The electron affinity of Bi5SbTe8Se (single layer) is calculated at several values of strain along a shortest lattice vector under uniaxial stress with PBEsol in VASP 6.6.1, until it reaches 4.65 eV to within 0.01 eV. The settings open to calculation are limited to -0.75, 0, +0.75 and +1.5 %.

The search begins at +0.75 %, which gives 4.60 eV. The result falls short of the target, and a second point is needed to see which way to go. At -0.75 % the value is 4.50 eV. The last two runs, joined by a straight line, reach the target at approximately +1.50 %. The next run is therefore at +1.5 %, which gives 4.65 eV. The result is within the tolerance, and no further runs are needed.

Each calculation mentioned above appears in the following table, ordered as it was run.

| strain (%) | electron affinity (eV) |
|---|---|
| 0.75 | 4.60 |
| -0.75 | 4.50 |
| 1.5 | 4.65 |